We look for a crystal with a longitudinal speed of sound of 5.999 km/s, allowing 0.100 km/s, among 15 crystals of space group Pmm2. One candidate at a time is calculated with SevenNet-l3i5 in SevenNet. Previous calculations provide the mean nearest-neighbour distance of each candidate. They are listed in the table below.

<table>
<tr><th>candidate</th><th>mean nearest-neighbour distance (Å)</th></tr>
<tr><td>ZnCoPdPt</td><td>2.662</td></tr>
<tr><td>IrRu11</td><td>2.667</td></tr>
<tr><td>Co6Si5Ge</td><td>2.328</td></tr>
<tr><td>Ni3Ag2AuSn2</td><td>2.714</td></tr>
<tr><td>Zr2TeN</td><td>2.544</td></tr>
<tr><td>Ti2WMoSi4</td><td>2.569</td></tr>
<tr><td>CrMoC2</td><td>2.094</td></tr>
<tr><td>NaYZr2O6</td><td>2.086</td></tr>
<tr><td>TaNb3Sb2As2</td><td>2.702</td></tr>
<tr><td>TaWMo2P4</td><td>2.453</td></tr>
<tr><td>AlSb3As4</td><td>2.641</td></tr>
<tr><td>CuAg5Sn2</td><td>2.909</td></tr>
<tr><td>Zn2Hg2Te3S</td><td>2.610</td></tr>
<tr><td>ScInN2</td><td>2.287</td></tr>
<tr><td>In3SbAsP</td><td>2.666</td></tr>
</table>

Earlier data on crystals of space group Pmm2 show a tendency that helps here. Those with a larger mean nearest-neighbour distance mostly have a lower longitudinal speed of sound, and the next candidate is chosen accordingly.

We begin with IrRu11. Its longitudinal speed of sound comes out as 5.813 km/s. Since the result lies below the target, we turn to a crystal with a smaller mean nearest-neighbour distance. This is AlSb3As4, at 2.641 Å, and it gives 3.213 km/s. The rule of thumb fails for AlSb3As4, whose result lies further from the target. Something besides the mean nearest-neighbour distance plays a part, and the search continues. Since the result lies below the target, we turn to a crystal with a smaller mean nearest-neighbour distance. This is ScInN2, at 2.287 Å, and it gives 6.933 km/s. A linear estimate through the last two results gives a mean nearest-neighbour distance of about 2.376 Å. Next is Co6Si5Ge, with 2.328 Å, the closest among the remaining candidates. The result is 6.083 km/s. The search ends with this crystal, after four runs.